# Which thickness of a film with (001) faces gives SiO2 (P4_32_12) the required band gap

We search for the thickness of a film with (001) faces that brings the band gap of SiO2 (P4_32_12) to 3.316 eV within 0.020 eV, using LDA in VASP. The available runs cover 5.2, 8.6, 12 and 15.5 Å and no settings in between.

A first calculation at 12 Å returns 3.701 eV. With the value too high and only one run done, we test 8.6 Å to find the direction. It returns 3.610 eV. The step helps but does not reach the target. The next run, at 5.2 Å, gives 3.326 eV. This lies within the tolerance around the target of 3.316 eV, so the search stops after three runs.

The following table collects all runs from this study in the order they were carried out.

```
thickness (Å)  band gap (eV)
12                     3.701
8.6                    3.610
5.2                    3.326
```